Finding the wanted formation energy among crystals that contain aluminium

We search 12 crystals that contain aluminium for a formation energy of −2.7042 eV/atom, with a tolerance of 0.0600 eV/atom. Candidates are calculated one by one using r2SCAN in VASP 6.6.1. Known values of the mean nearest-neighbour distance from earlier calculations are given for all candidates in the table below.

\begin{tabular}{lrr}
\hline
candidate & structure & mean nearest-neighbour distance (Å) \\
\hline
AlAgTeS & Pmm2 & 2.538 \\
Al2Cu & I4/mmm & 2.611 \\
Al7As3P4 & R3m & 2.393 \\
AlGaInSb3 & Pm & 2.691 \\
AlIn4P4N & R3m & 2.402 \\
ZnAlSbTe & R3m & 2.639 \\
ScAlIn4N6 & Pm & 2.216 \\
CaAlBiO & P6\_3mc & 2.169 \\
Al5GaAs2P4 & Cm & 2.382 \\
YAlIn2O6 & R3 & 2.008 \\
Hf3Ta3Al2C4 & P3m1 & 2.334 \\
V2AlCu & P3m1 & 2.616 \\
\hline
\end{tabular}

Within crystals that contain aluminium, earlier results show that the formation energy is mostly higher when the mean nearest-neighbour distance is larger. Candidates are chosen with this in mind. The first candidate is ZnAlSbTe. Its formation energy comes out as −0.4037 eV/atom. This is too high, so the next candidate has a smaller mean nearest-neighbour distance: YAlIn2O6, with 2.008 Å. It gives −2.6717 eV/atom. This crystal meets the target of −2.7042 eV/atom, and the search stops here.